I tried to determine the strain along [1-100] under uniaxial stress at which BN (P6_3/mmc) reaches a volume per atom of 9.108 Å³, allowing a deviation of 0.020 Å³. All runs were done with rev-vdW-DF2 in Quantum ESPRESSO. The settings available to me were -3, -1.5, 0, +1.5 and +3 %, and no others.

I began with a run at 0 %, which gave 8.994 Å³. Because stretching a crystal usually gives it more volume, and my value was too low, I tried +1.5 % next and obtained 9.106 Å³. That is close enough to the target of 9.108 Å³, and the search ended after two runs.